The task is to find the biaxial strain in the (11-20) plane at which ZnCu5 (P-3m1) has a strain normal to the plane of -1.957 %, within 0.200 %. The calculations use PBEsol in VASP. Runs are possible only at -2.4, -1.2, +1.2 and +2.4 %.

The search begins at +1.2 %, which gives -1.111 %. So far the value is too high. It is known that a crystal that is stretched in a plane usually gets thinner across it. This points to +2.4 % as the next setting. The result is -1.934 %. The result is close enough to the target. No further runs are needed.